### Selection of a crystal with a chosen mean nearest-neighbour distance from crystals of space group I4mm that contain tin

Which of 11 crystals of space group I4mm that contain tin has a mean nearest-neighbour distance of 2.5077 Å, within 0.0300 Å? The mean nearest-neighbour distance is calculated with PBE in VASP 6.6.1, one candidate at a time.

Listed below is the mean atomic mass, already available, for each candidate.

<table>
<tr><th>candidate</th><th>mean atomic mass (u)</th></tr>
<tr><td>Cu2AuPdSn2</td><td>111.32</td></tr>
<tr><td>Cs2SnI5Cl</td><td>117.16</td></tr>
<tr><td>Zr2HfSnPb4O12</td><td>75.02</td></tr>
<tr><td>Sn2Pb3Te3Se2</td><td>139.98</td></tr>
<tr><td>WSnS5</td><td>66.12</td></tr>
<tr><td>Ge4SnTe3Se2</td><td>95.00</td></tr>
<tr><td>Cu2AgAuSn2</td><td>111.56</td></tr>
<tr><td>DyCo2GeSn</td><td>94.34</td></tr>
<tr><td>WSnSe5</td><td>99.63</td></tr>
<tr><td>InCu2AuSn2</td><td>112.72</td></tr>
<tr><td>ZrSnPb2O6</td><td>72.03</td></tr>
</table>

For crystals of space group I4mm that contain tin, earlier results indicate that the mean nearest-neighbour distance is mostly larger where the mean atomic mass is higher. This serves as a guide.

Starting with Ge4SnTe3Se2, the result is 2.7527 Å. Since the value is too high, the search moves to a lower mean atomic mass. Zr2HfSnPb4O12, with 75.02 u, gives 2.1587 Å. The last two results, taken on a straight line, point to a mean atomic mass near 86.76 u. The next candidate is therefore DyCo2GeSn, at 94.34 u, which gives 2.5211 Å. The target was 2.5077 Å. This crystal meets it within the tolerance, so the search stops here.